## Finding the share of In replaced by Ga at which ScInN2 (R-3m) reaches a target volume per atom

Which share of In replaced by Ga gives ScInN2 (R-3m) a volume per atom of 11.3 Å³, within 0.1 Å³? Runs with PET-OMAD-S in UPET are carried out until this is settled. Only the settings 0, 33.3, 66.7 and 100 % can be used in the calculations.

At 66.7 %, the calculation yields 10.8 Å³. This is too low. Since a single run does not show in which direction to proceed, a second run is made at 33.3 %. It gives 11.3 Å³. With this value the target of 11.3 Å³ is met within the tolerance, and the search is finished.